## Crystals that contain antimony screened by density

This search looked among 10 crystals that contain antimony for one with a density of 4.369 g/cm³, within 0.200 g/cm³. Candidates were calculated one after another using PBEsol in VASP. The mean atomic mass of every candidate was already known and is listed below.

```
candidate,structure,mean atomic mass (u)
Al3GaSb4,P3m1,80
Ga5SbP6,P1,55
Cu2AuSbO4,P2/m,64
GaSbAsP,P3m1,74
Al2GaInSb4,Cm,91
Ga2In3Sb4As,Imm2,105
AlGa3SbAs3,Amm2,73
Cu5Ag4Sn2Sb,Cm,92
Au4Pb2SbAs2P,Cm,150
Ga2In4Sb3As3,Amm2,99
```

Candidates were chosen using a trend seen in earlier results for crystals that contain antimony, where a higher mean atomic mass mostly came with a higher density.

The search began with Ga2In3Sb4As, whose density came out as 5.625 g/cm³. To bring the value down, a lower mean atomic mass was needed. Cu5Ag4Sn2Sb, with a mean atomic mass of 92 u, came next and gave 9.602 g/cm³. The result for Cu5Ag4Sn2Sb moved away from the target, against the rule of thumb, so the mean atomic mass was not all that mattered. The search continued. Being too high, this pointed to a crystal with a lower mean atomic mass. The choice was Cu2AuSbO4, with 64 u, and it gave 8.056 g/cm³. Since the value was too high, Ga5SbP6 was calculated next, as its mean atomic mass of 55 u was lower. The result was 4.349 g/cm³. With this, the crystal matching 4.369 g/cm³ had been found, after four runs.